## Tuning the change in volume per atom of SiGe (zinc blende) through the pressure

To find the pressure for which the change in volume per atom of SiGe (zinc blende) equals -6.05 % within 0.20 %, we run a series of r2SCAN calculations in VASP 6.6.1. The calculations are limited to a fixed set of settings, namely 1.5, 3, 4.5 and 6 GPa.

At 4.5 GPa, the starting point, the result is -4.66 %.

The result lies above the target. To learn which way to go, we add a run at 3 GPa, which gives -3.23 %.

A linear estimate from the last two results puts the target near 6.0 GPa. We therefore run at 6 GPa, the closest available setting, and obtain -5.98 %.

Since this lies within the tolerance, no further runs are needed.

Here are all of the runs from this part, in the order in which they were made.

| pressure (GPa) | change in volume (%) |
|---|---|
| 4.5 | -4.66 |
| 3 | -3.23 |
| 6 | -5.98 |